## Picking one of the crystals that contain germanium by its minimum direct gap

Goal: a minimum direct gap of 1.524 eV, within 0.100 eV, among 11 crystals that contain germanium. Method: PBE+D3 in CP2K, applied to one candidate after another. The crystal structures were relaxed beforehand with PBE. Each candidate's mean atomic mass is known in advance, as follows:

```
candidate,mean atomic mass (u)
Ge3N4 (P6_3/m),39.1
GeSnO4 (I4_1md),42.6
SiGeO4 (P2_1/c),27.5
GeSnN2 (Ima2),54.8
Ge3Sn3N8 (R3),49.0
GeO2 (P6_222),34.9
Si3Ge3N8 (Imm2),29.6
Cd4SiGeO8 (I-4),48.5
SiGeN2O (Cm),28.9
Zn4SiGeO8 (I-4),35.0
NaGe3P3 (Pmc2_1),47.7
```

Among crystals that contain germanium, a higher mean atomic mass mostly goes with a smaller minimum direct gap. Earlier results show this. It guides which candidate to try next. We start with Cd4SiGeO8. The result is 1.371 eV. The last result is too low. So the next candidate has a lower mean atomic mass: NaGe3P3, at 47.7 u. It gives 1.441 eV. This is the crystal we wanted. No further candidates are needed.